### Al4SbAs3 (Cm): the biaxial strain in the (010) plane that gives the wanted density

For Al4SbAs3 (Cm), the biaxial strain in the (010) plane giving a density of 3.72 g/cm³ (within 0.01 g/cm³) is determined by a series of PBEsol runs in Quantum ESPRESSO. No settings other than 0, +1.5, +3 and +4.5 % were considered in the runs.

The first calculation, at 0 %, results in 3.87 g/cm³.

The result is too high, and stretching a crystal usually lowers its density. The next setting is therefore +3 %, for which 3.71 g/cm³ is obtained.

The target of 3.72 g/cm³ is met within the tolerance, and the search is stopped.